Which of 8 crystals of space group Cm has a density of states near the Fermi level of 0.291 states/eV per atom, within 0.010 states/eV per atom? The density of states near the Fermi level was calculated for one candidate at a time with PBE in GPAW. Structural relaxation was carried out beforehand with r2SCAN, and the resulting structures were used without further change. The table below lists the mean atomic mass of each candidate, which is already known.

| candidate | mean atomic mass (u) |
|---|---|
| SiC | 20.05 |
| TaNb2N3 | 68.13 |
| Nb3WC2 | 81.10 |
| NbVW2Si5 | 72.44 |
| TaW2N3 | 98.44 |
| TaNbW2Si5 | 86.88 |
| Si3Sn2 | 64.33 |
| NbW2Si5Ge | 74.85 |

For crystals of space group Cm, earlier results indicate that the density of states near the Fermi level is mostly higher where the mean atomic mass is higher. The choice of candidates follows this tendency.

A first calculation on TaW2N3 yields 0.437 states/eV per atom.

The value lies above the target. NbW2Si5Ge, whose mean atomic mass is lower at 74.85 u, is therefore calculated next and gives 0.262 states/eV per atom.

Linear estimate from the last two points: target at a mean atomic mass of about 78.76 u. Closest remaining candidate: Nb3WC2, at 81.10 u. Result: 0.402 states/eV per atom.

No untried candidate has a mean atomic mass in the range from 74.85 u to 81.10 u, which is where the results so far and the guiding rule place the wanted crystal. The search therefore stops here. The nearest value obtained was 0.262 states/eV per atom, for NbW2Si5Ge.